We go through 9 films that contain sulfur one at a time, computing the electron affinity with HSE06 in VASP, until one lands within 0.080 eV of 4.411 eV. We take structures that were relaxed beforehand with PBE, not with the method of these calculations. Earlier calculations give the band gap for each candidate, listed in the table below.

| candidate | crystal structure | film | band gap (eV) |
|---|---|---|---|
| TiSnS4(110) | Imma | 5.1 Å | 1.794 |
| ZnAlInS4(11-20) | R3m | 4.0 Å | 2.701 |
| Mg5Se2S3(11-20) | R3m | 4.1 Å | 3.893 |
| Cd2HgSeS2(11-20) | P3m1 | 8.5 Å | 2.031 |
| NaBiS2(11-20) | R-3m | 4.1 Å | 3.057 |
| LiScS2(11-20) | R-3m | 7.4 Å | 3.086 |
| CdHgS2(11-20) | R3m | 8.4 Å | 2.000 |
| Ba2S3(110) | I4_1md | 4.3 Å | 2.744 |
| AgGaS2(110) | – | 8 Å, S at the surface | 2.762 |

The choice follows a trend from earlier results: in films that contain sulfur, the band gap and electron affinity mostly move in opposite directions, so a larger band gap points to a smaller electron affinity.

First candidate: Cd2HgSeS2(11-20). Its electron affinity comes out at 4.297 eV. Below target, so a smaller band gap is next: CdHgS2(11-20) (2.000 eV) gives 4.412 eV. That matches 4.411 eV, and the search ends with this crystal after two runs.